We seek the biaxial strain in the (0001) plane at which the density of ZrTi2 (P6/mmm) comes to 5.405 g/cm³, within 0.006 g/cm³. Each run is a calculation with PBEsol in SIESTA 5.4.2. The settings open to calculation are 0, +0.5, +1 and +1.5 %.

At +1 %, the calculation yields 5.444 g/cm³.

The value so far is too high. It is known that stretching a crystal usually lowers its density. The next setting is therefore +1.5 %, on the side this points to. It gives 5.408 g/cm³. The tolerance is satisfied. The search therefore ends.